Matching a wanted electron affinity within films with (10-10) faces

Target: an electron affinity of 4.11 eV within 0.07 eV, among 10 films with (10-10) faces. Each candidate is calculated in turn with HSE06 in VASP. The structures used here are those relaxed with PBEsol. The table lists the band gap of each candidate, as obtained in earlier calculations.

```
candidate,crystal structure,film,band gap (eV)
Ge(10-10),P6_3/mmc,"3.5 Å, H-capped",2.170
LiSbTe2(10-10),P-3m1,14.8 Å,1.152
Ge3Sn(10-10),P-3m1,"7.2 Å, H-capped",1.307
CuI(10-10),wurtzite,14.5 Å,2.885
ScAlN2(10-10),R-3m,3.5 Å,2.524
Sc2GaInO6(10-10),P-3m1,5.8 Å,2.844
BP(10-10),wurtzite,8.3 Å,1.442
Sc2Al3GaN6(10-10),–,"9 Å, Sc at the surface",2.894
Sn3N4(10-10),P6_3/m,7.6 Å,0.417
AlInO3(10-10),P6_3/mmc,8.5 Å,2.900
```

The choice is guided by earlier results for films with (10-10) faces: where the band gap is larger, the electron affinity is mostly smaller.

1. First candidate: Sn3N4(10-10), giving 6.01 eV.
2. Too high, hence a larger band gap. Ge(10-10), at 2.170 eV, gives 3.08 eV.
3. The last two results, joined by a straight line, reach the target at a band gap of about 1.554 eV. Of the remaining crystals, BP(10-10) with 1.442 eV is closest. It gives 4.14 eV.

The result is within the tolerance, and this crystal is the one sought.